**Screening crystals that contain molybdenum for a chosen volume per atom**

The task is to find, among 12 crystals that contain molybdenum, a crystal with a volume per atom of 12.38 Å³, give or take 0.20 Å³. We compute the candidates one by one with PET-OMAD-S in UPET 0.3.1.

The table lists the known mean atomic mass of every candidate.

| candidate | structure | mean atomic mass (u) |
|---|---|---|
| Na2TiMoO6 | R3 | 28.6 |
| Ti2MoCN2 | I4/mmm | 38.6 |
| Ru3Mo | P3m1 | 99.8 |
| SrMoO3 | cubic perovskite | 46.3 |
| Ti3MoN2 | Imm2 | 44.6 |
| Ta2WMo2 | Fmmm | 147.5 |
| Ta3Mo4 | C2/m | 132.4 |
| TiAlMoC | P-6m2 | 45.7 |
| PtIrMo6 | Pm-3 | 120.4 |
| Sr2ZnMoO6 | I4/m | 43.3 |
| WMo2O9 | P-3m1 | 43.3 |
| NiWMo2 | Cmm2 | 108.6 |

In crystals that contain molybdenum, a larger volume per atom mostly goes with a higher mean atomic mass, according to earlier results. This guides the search. We calculate Na2TiMoO6 first and get 11.29 Å³. Below target. SrMoO3 has a higher mean atomic mass, 46.3 u, and gives 12.36 Å³. That matches 12.38 Å³. The search ends after two runs.